Search among 9 crystals that contain phosphorus for a Young's modulus of 88.38 GPa within 2.00 GPa, calculating one candidate at a time with PET-OMat-S in UPET 0.3.1. The table gives the formation energy of each candidate, taken from earlier calculations.

```
candidate    structure  formation energy (eV/atom)
AlGa3Sb2P2  I2_12_12_1                      -0.239
In6SbP5           P3m1                      -0.179
Ti2PN             R-3m                      -1.343
InHgPSe            R3m                      -0.222
AlGa4As2P3         R3m                      -0.415
Ti2AlPd2P          R3m                      -0.598
Al6Sb5P           Pmm2                      -0.201
Al6SbAs4P           Cm                      -0.430
Ti2CoAuP2       Pmn2_1                      -0.701
```

Earlier results for crystals that contain phosphorus show that those with a higher formation energy mostly have a lower Young's modulus. This guides the choice. Beginning with Al6Sb5P, the result is 75.63 GPa. The value lies below the target, and a candidate with a lower formation energy is taken: AlGa3Sb2P2 (-0.239 eV/atom), which gives 88.38 GPa. That meets the target. The search ends with this crystal after two runs.